### Finding the strain along [111] under uniaxial stress that gives GaSb (zinc blende) a chosen density

For GaSb (zinc blende), we search for the strain along [111] under uniaxial stress that brings the density to 5.826 g/cm³, allowing a deviation of 0.010 g/cm³. All runs use LDA in VASP. Only the following settings are available for runs: -3, -1.5, 0, +1.5 and +3 %.

We begin at 0 % and obtain 5.726 g/cm³.
Our current result is too low. We know that stretching a crystal usually lowers its density, and this tells us to move to -1.5 %. There the value is 5.774 g/cm³.
From a straight line through the last two points we estimate -3.1 %. The closest setting available is -3 %, giving 5.820 g/cm³.
This result is close enough to the target of 5.826 g/cm³, and we stop here after three runs.